This search looks for the number of layers giving WS2 (R3m) a minimum direct gap of 1.841 eV, with a tolerance of 0.010 eV. Each run is an optB88-vdW calculation in CP2K. The crystal structures had been relaxed beforehand with PBE+D3(BJ). The set-up allows 1, 2, 3 and 4 layers only, so any answer has to come from one of these.

First run at 3 layers: 1.772 eV. That is too low, and one run does not show which way to go, so a second run is made at 4 layers. It gives 1.696 eV. The last step went the wrong way, so the next run is at 1 layer, on the other side. It gives 1.927 eV. Between 1 layer and 3 layers the value passes the target, so 2 layers is tried next. Result: 1.848 eV. Inside the tolerance, so no further runs are needed. Four runs in all.

Summary of the runs, in chronological order:

| layers | minimum direct gap (eV) |
|---|---|
| 3 | 1.772 |
| 4 | 1.696 |
| 1 | 1.927 |
| 2 | 1.848 |